The question addressed here is at which share of Al replaced by Ga the lattice parameter b of Al2Te5 (C2/m) comes to 4.1726 Å within 0.0004 Å. Calculations with r2SCAN+D3(BJ) in the unnamed code provide the answer. Runs can be carried out at 0, 25, 50, 75 and 100 %, and at no other setting.

A first calculation at 0 % yields 4.1671 Å. The value from the first run, made at the end of the available range, is too low. The search accordingly moves to the settings that remain on one side, beginning with 25 %, which gives 4.1691 Å.

Following a straight line through the two latest results leads to about 69 %. The nearest setting, 75 %, produces 4.1726 Å. The result therefore matches the target of 4.1726 Å within the tolerance, and no further runs are needed.